# Looking for the right density among crystals of space group I4/mmm

The question is which of 12 crystals of space group I4/mmm reaches a density of 4.1 g/cm³, give or take 0.2 g/cm³. Each candidate gets its own PBE calculation in VASP 6.6.1. What we do know up front is the mean atomic mass of every candidate:

\begin{tabular}{lr}
\hline
candidate & mean atomic mass (u) \\
\hline
Ge2Sn3 & 100.3 \\
SiC & 20.0 \\
B2C & 11.2 \\
SiGe2N2 & 40.3 \\
Pd2Cl & 82.8 \\
Zn2HO4 & 28.0 \\
ZnCd2SeS2 & 72.2 \\
HfAu2 & 190.8 \\
Mg2As & 41.2 \\
Be2Tl & 74.1 \\
AlAs3 & 62.9 \\
Ti2CCl2 & 35.7 \\
\hline
\end{tabular}

Earlier results for crystals of space group I4/mmm show that those with a higher mean atomic mass mostly have a higher density. We can use that to guide the choice. First up is Zn2HO4: 5.2 g/cm³. The value being too high, the search turns to B2C, which has a lower mean atomic mass (11.2 u). Its calculated value is 2.9 g/cm³. Fitting a straight line through the last two results, we'd want a mean atomic mass of roughly 20.0 u. SiC comes closest among the rest at 20.0 u. It gives 4.0 g/cm³. This crystal fits, and the search ends after three runs.